This record addresses the following question: which of 14 crystals with the half-Heusler structure has a Fermi velocity of 7.8 ×10⁵ m/s, within 0.2 ×10⁵ m/s? The Fermi velocity is calculated for one candidate at a time with LDA in SIESTA 5.4.2. Each candidate's mean nearest-neighbour distance has already been calculated. The values are given in the table below.

| candidate | mean nearest-neighbour distance (Å) |
|---|---|
| LiGaAu | 2.579 |
| MnNiSb | 2.496 |
| CdCuSb | 2.680 |
| AlNiCu | 2.355 |
| AlInPt | 2.655 |
| AlCuIr | 2.421 |
| MnPtSb | 2.647 |
| GaInPt | 2.655 |
| CdAuSb | 2.809 |
| ZnGaAu | 2.590 |
| InTlPt | 2.784 |
| CdAgSb | 2.801 |
| AlCuPt | 2.447 |
| NbNiSi | 2.417 |

In earlier results for crystals with the half-Heusler structure, the Fermi velocity was mostly higher when the mean nearest-neighbour distance was larger. This tendency is used to select among the candidates.

The first candidate is CdCuSb, with a Fermi velocity of 9.0 ×10⁵ m/s.

To bring the result down, a crystal with a smaller mean nearest-neighbour distance is chosen, namely ZnGaAu at 2.590 Å, and it yields 12.5 ×10⁵ m/s.

The result for ZnGaAu moved away from the target, contrary to the rule of thumb. The mean nearest-neighbour distance therefore does not determine the outcome alone. As the result exceeds the target, the next candidate should have a smaller mean nearest-neighbour distance. AlNiCu, with 2.355 Å, yields 7.3 ×10⁵ m/s.

A linear estimate from the last two results places the target near a mean nearest-neighbour distance of 2.378 Å. The closest remaining candidate is NbNiSi, at 2.417 Å, which yields 3.2 ×10⁵ m/s.

Against the guiding tendency, the value for NbNiSi is further from the target. The search continues, taking this into account, since the mean nearest-neighbour distance is not decisive on its own. Since the result is below target, LiGaAu is chosen for its larger mean nearest-neighbour distance of 2.579 Å. It gives 9.0 ×10⁵ m/s.

On a straight line through the last two points, the target corresponds to a mean nearest-neighbour distance of approximately 2.545 Å. The nearest remaining crystal, MnNiSb (2.496 Å), gives 7.7 ×10⁵ m/s.

The search therefore ends with this crystal, having required six runs in total.